The question is which of 9 point defects in crystals that contain carbon reaches a substitution energy of 1.4 eV, within 0.1 eV. I compute the candidates one by one with HSE06 in the unnamed plane-wave code. Earlier calculations provide the change in volume per atom for each candidate, as follows.

| candidate | crystal structure | defect | change in volume (%) |
|---|---|---|---|
| CN | Pnnm | Ga-doped, cell of 64 atoms | 3.4 |
| Ti5Al2C3 | R-3m | Zn-doped, cell of 40 atoms | 0.1 |
| Zr5C3N2 | R-3m | Ti-doped, cell of 30 atoms | -1.3 |
| Nb2GaC | P6_3/mmc | Zn-doped, cell of 32 atoms | 0.1 |
| Mo2C | P-31m | N-doped, cell of 27 atoms | -0.3 |
| TaNb2SiC4 | P3m1 | B-doped, cell of 32 atoms | 0.7 |
| Sc2C | CdI2 type | B-doped, cell of 27 atoms | 1.8 |
| Nb2Si3C5 | P3m1 | Ge-doped, cell of 40 atoms | 2.6 |
| TiC | rock salt | Si-doped, cell of 54 atoms | 2.0 |

In earlier results for point defects in crystals that contain carbon, the substitution energy mostly rises with the change in volume per atom, so a larger change in volume per atom points to a higher substitution energy. I picked candidates on that basis.

My first calculation is for Ge-doped Nb2Si3C5 and gives 3.1 eV. Since the value is above the target, I choose B-doped TaNb2SiC4, whose change in volume per atom is smaller at 0.7 %. Its result is 0.6 eV. A straight line through the last two results puts the target at a change in volume per atom of about 1.3 %. Of the remaining candidates, B-doped Sc2C comes nearest (1.8 %), and it gives 1.4 eV. With this result, the search is complete. This is the crystal I was after.